Progress report: number of layers and the minimum direct gap of GaInSe2 (Cm)

This part concerns GaInSe2 (Cm). Using r2SCAN+rVV10 calculations in the unnamed plane-wave code, I search for the number of layers at which its minimum direct gap is 2.10 eV, give or take 0.03 eV. I have set up calculations at 1, 2, 3 and 4 layers only. Settings between these values are not possible.

At 4 layers I get 1.90 eV.
First run: extreme setting, value too low. Remaining settings lie on one side. Run at 2 layers gives 2.09 eV.
This is within the tolerance, so I stopped the search after two runs.